**Matching a wanted Debye temperature within crystals that contain tungsten**

The aim is to find, among 12 crystals that contain tungsten, one with a Debye temperature of 443.46 K to within 10.00 K. Each candidate is calculated in turn with PET-OMat-S in UPET.

Earlier calculations already provide the volume per atom for every candidate, listed here.

| candidate | structure | volume per atom (Å³) |
|---|---|---|
| TaW7 | P-4m2 | 16.664 |
| V2ReW | Heusler | 14.313 |
| VW2N3 | Amm2 | 9.829 |
| TaV2W | Heusler | 15.245 |
| W5Mo2N7 | P-6m2 | 10.316 |
| Pt2WMo5 | P-4m2 | 15.716 |
| Co3Ni3W2 | Amm2 | 11.695 |
| CoPdPtW | Pmmm | 14.251 |
| TiWSe2 | P-3m1 | 16.892 |
| HfW5N6 | P-6m2 | 10.467 |
| Ta2NbWMo2 | Cmm2 | 16.967 |
| WTeO6 | P2_1 | 13.594 |

The choice is guided by earlier results for crystals that contain tungsten: where the volume per atom is larger, the Debye temperature is mostly lower. The calculation for TaV2W, the first candidate, yields a Debye temperature of 206.27 K. This is too low, so the next candidate has a smaller volume per atom: W5Mo2N7, with 10.316 Å³. It gives 475.10 K. A linear estimate from the last two results gives a volume per atom of about 10.896 Å³. The closest remaining candidate is HfW5N6, at 10.467 Å³, which yields 450.21 K. With this, the crystal that was looked for is found.